We want to find the strain along [110] under uniaxial stress at which Ni3Pt (Cu3Au type) has a density of 13.08 g/cm³, give or take 0.01 g/cm³. The runs use PBEsol in VASP 6.6.1. We can run the calculation at -1.5, 0, +1.5 and +3 %, and at no other setting.

Our starting point is 0 %, which gives 13.22 g/cm³. The result so far is too high, and stretching a crystal usually lowers its density. On that basis the search continues with +3 %, which returns 13.08 g/cm³. With this result inside the tolerance, the search is complete. It took two runs in total.